This search examines 11 crystals that contain molybdenum for a volume per atom of 14.8 Å³, with a tolerance of 0.2 Å³. Each candidate is calculated individually with SevenNet-0, using SevenNet 0.13.0.

Known values of the mean atomic mass are listed for each candidate in the table below.

```
candidate,structure,mean atomic mass (u)
Co3Rh3WMo,P-4m2,96
V3Mo,Fm-3m,62
Ru3Mo2,P-3m1,99
TiMoN2,Pmm2,43
Ti3Mo2,R-3m,67
RhIr2Mo,P3m1,146
NbMoSiC,Pmm2,57
WMoN2,P-3m1,77
MoN,NiAs type,55
TiNb2Co8Mo,P3m1,67
Cr2MoB12,Immm,22
```

Since earlier results for crystals that contain molybdenum show a larger volume per atom mostly where the mean atomic mass is higher, the candidates are chosen with this in view.

The first candidate is NbMoSiC, with a calculated volume per atom of 13.4 Å³. As the result falls short of the target, the next candidate should have a higher mean atomic mass. WMoN2, at 77 u, is chosen and yields 10.3 Å³. For WMoN2 the result departs from the target rather than approaching it. The mean atomic mass therefore cannot be the sole guide, and further candidates are examined. Since the result is too low, the search moves to a higher mean atomic mass. The candidate Ru3Mo2, whose mean atomic mass is 99 u, gives 14.8 Å³. This result matches the target within the tolerance, so the crystal is the one being looked for. The search required three runs.